Calculations with MACE-MPA-0+D3(BJ) in MACE 0.3.16 determine at which pressure the density of Y4MgZnSe8 (F-43m) reaches 4.797 g/cm³ within 0.008 g/cm³. Runs exist for 0, 0.5, 1 and 2 GPa and for no other setting.

The calculation at 0 GPa comes first and gives 4.710 g/cm³. The result is too low. It is known that pressure raises the density, which points to 1 GPa. The run at 1 GPa gives 4.795 g/cm³. This meets the target within tolerance, which ends the search.